Search log for BaTiO3 (Amm2): which strain along [010] under uniaxial stress gives a volume per atom of 12.70 Å³, with a tolerance of 0.02 Å³? Each point is a PBEsol calculation in VASP. Runs can be done at -1.5, 0, +1.5 and +3 % only.

The search starts at 0 %, which gives 12.85 Å³. Result too high at this point. It is known that stretching a crystal usually gives it more volume. Following that, -1.5 % was tried and gave 12.71 Å³. Close enough to 12.70 Å³. Done after two runs.